Tuning the density of Zr3Hf2TiN6 (Cm) by biaxial strain in the (001) plane

Goal: a density of 8.905 g/cm³ for Zr3Hf2TiN6 (Cm), within 0.009 g/cm³, by choice of biaxial strain in the (001) plane. The runs are done with PET-MAD-S 1.6 in UPET. Only the settings 0, +0.5, +1 and +1.5 % are available for runs.

The first run, at 0 %, gives 9.096 g/cm³. The value so far is too high. Since stretching a crystal usually lowers its density, the next run uses +1 %. It gives 8.972 g/cm³. From the last two runs, a linear estimate gives roughly +1.54 %. The nearest setting is +1.5 %, with a result of 8.909 g/cm³. The result lies within the tolerance, and the target of 8.905 g/cm³ is met after three runs.